Which of 12 crystals of four elements has a net spin moment per atom of 1.313 μB, within 0.050 μB? The net spin moment per atom is calculated for one candidate at a time with PBE in SIESTA. The structures used here are not relaxed with the same method. They were relaxed earlier with PBEsol. Earlier calculations give the density of states near the Fermi level of each candidate, as listed below.

```
candidate,DOS within 0.2 eV of the Fermi level (states/eV per atom)
Ba2VBiO6 (P4/mmm),0.188
CaLaMn2O6 (Fm-3m),0.135
Fe5Co3NiPt (Amm2),0.924
TiMnSi2Pb2 (C2/m),0.663
FeCo2Ni4Au (Pmm2),0.998
La2VZnO6 (P4/mmm),0.299
CrInFeCu (P4mm),0.860
GaCo6PdN2 (P4/mmm),1.049
Nb2CrCN2 (Immm),0.505
La2VCuO6 (P4/mmm),0.350
Nb2CrWN4 (Amm2),0.362
CoNiBi2O6 (P4mm),0.465
```

Earlier results for crystals of four elements show that those with a higher density of states near the Fermi level mostly have a larger net spin moment per atom. This rule guides the choice of the next candidate.

The first candidate is Ba2VBiO6. Its net spin moment per atom comes out as 0.069 μB. This is too low, so the next candidate should have a higher density of states near the Fermi level. We take CrInFeCu, whose density of states near the Fermi level is 0.860 states/eV per atom. It gives 1.329 μB. The value is within the tolerance. This crystal is therefore the one sought, and the search ends after two runs.